Memo: pressure needed to reach a target change in volume per atom for KTaSO2 (P4/mmm)

Question: at which pressure does the change in volume per atom of KTaSO2 (P4/mmm) reach −3.3 %, within 0.4 %? Calculations with PBE in VASP are used to answer it. Runs are available only at 5, 10, 15 and 20 GPa.

At 15 GPa, the starting point, the result is −8.7 %.

The result falls short of the target, and a single run cannot tell which way to move. At 20 GPa, the second run gives −10.8 %.

On a linear estimate the target lies at about 2.1 GPa. Running at the nearest available setting, 5 GPa, yields −3.4 %.

The result meets the target (−3.3 %) within tolerance. Search complete.

All runs described above are listed below in the order they were made.

\begin{tabular}{lr}
\hline
pressure (GPa) & change in volume (\%) \\
\hline
15 & -8.7 \\
20 & -10.8 \\
5 & -3.4 \\
\hline
\end{tabular}